### Setting the mean nearest-neighbour distance of BaTaO3 (cubic perovskite) by variation of biaxial strain in the (111) plane

Target: mean nearest-neighbour distance of BaTaO3 (cubic perovskite) equal to 2.249 Å, within 0.002 Å. The biaxial strain in the (111) plane needed is found from PBE calculations in GPAW 26.7.0. Calculations can be carried out at -1.5, 0, +1.5 and +3 % and at no other settings.

Starting at 0 %, a value of 2.234 Å is found. The value so far is too low. Since stretching a crystal usually moves its atoms apart, the next setting was taken on the side this indicates: +1.5 %, which gave 2.241 Å. The last two runs, joined by a straight line, put the target near +3.2 %. At +3 %, the nearest available setting, 2.249 Å is obtained. This meets the target of 2.249 Å within the tolerance. No further runs were made.